Let's find the pressure at which the mean nearest-neighbour distance of NbBr2Cl2 (Cm) hits 2.4417 Å, within 0.0010 Å. We use VASP 6.6.1 with PBE+D3(BJ) for each run. Keep in mind that runs are possible only at 0, 1.5, 3 and 6 GPa, and at no other setting.

Starting at 6 GPa, we get 2.4126 Å.

Here the physics tells us where to go: pressure usually brings the atoms closer together. Our value is too low, so we step to 1.5 GPa and get 2.4329 Å.

A straight line through the last two runs reaches the target at about −0.5 GPa. The nearest setting we can use is 0 GPa, and it gives 2.4411 Å.

This result is close enough to the target of 2.4417 Å, which ends the search.